We sought the share of Nb replaced by Ti at which the mean nearest-neighbour distance of Nb (bcc) reached 2.8202 Å to within 0.0030 Å, using MACE-MPA-0 calculations in MACE. The available runs covered 0, 25, 50, 75 and 100 % and no other settings.

The first run, at 100 %, gave 2.8051 Å. Because the first run, at an extreme setting, already gave a value that was too low, the search could only move in one direction. 50 % came next and gave 2.8383 Å. From a straight line through the last two points, the target lay at about 77 %. The run at 75 %, the nearest setting, gave 2.8194 Å. It was within the tolerance, so the search stopped there.